At which strain along [110] under uniaxial stress does the volume per atom of BaTiO3 (cubic perovskite) reach 12.951 Å³, within 0.008 Å³? Calculations with PBE in Quantum ESPRESSO are used to find it. No settings other than -2.4, -1.6, -0.8 and 0 % can be run.

The first run, at -0.8 %, gives 13.007 Å³.

Value too high. The correction follows from the fact that stretching a crystal usually gives it more volume, so -2.4 % is run next and gives 12.895 Å³.

A straight line through the last two runs reaches the target at about -1.60 %. The nearest available setting is -1.6 %, which gives 12.951 Å³.

This matches the target within tolerance. Three runs in total.

The runs are summarized below in the order in which they were performed.

<table>
<tr><th>strain (%)</th><th>volume per atom (Å³)</th></tr>
<tr><td>-0.8</td><td>13.007</td></tr>
<tr><td>-2.4</td><td>12.895</td></tr>
<tr><td>-1.6</td><td>12.951</td></tr>
</table>